The aim is to find the strain along [100] under uniaxial stress at which the minimum direct gap of Li4ZrS3O (Cmc2_1) reaches 3.048 eV, to within 0.004 eV. The minimum direct gap is calculated with r2SCAN in GPAW. The geometries were taken from an earlier relaxation with PBE. Calculations are available only at the following settings: -1.6, -0.8, 0, +0.8 and +1.6 %.

The first setting tried is 0 %, and the value there is 3.018 eV. Too low so far. To find out which way to move, a second run is made at +0.8 %, and it yields 2.991 eV. Drawing a straight line through the last two results gives about -0.89 % for the target. The run is made at -0.8 %, the nearest available setting, and yields 3.039 eV. The change was in the right direction but too small. Going on to -1.6 % gives 3.059 eV. The target of 3.048 eV is bracketed by the neighbouring settings -1.6 % and -0.8 %, but neither result lies within the tolerance. The closest is -0.8 %, which gives 3.039 eV. A linear interpolation between the two results suggests that the target would be reached at around -1.16 %. No setting is therefore selected.